**The strain along [11-20] under uniaxial stress at which Cd3HgS4 (P3m1) reaches a chosen volume per atom**

We look for the strain along [11-20] under uniaxial stress that brings the volume per atom of Cd3HgS4 (P3m1) to 25.107 Å³, allowing a deviation of 0.010 Å³. Each run uses PBEsol in VASP. Keep in mind that the crystal can be computed at -2, -1, 0, +1 and +2 % only.

A first run is made at -2 %, and it gives 24.845 Å³. The value so far is too low. Since stretching a crystal usually gives it more volume, the next setting to try is -1 %, which gives 24.922 Å³. The linear estimate from the last two runs is about +1.4 %. The closest setting we can use is +1 %, and there the result is 25.055 Å³. From a straight line through the two latest points, the target should be near +1.8 %. At +2 %, the nearest possible setting, we get 25.111 Å³. Since this value lies within the tolerance, no further run is needed.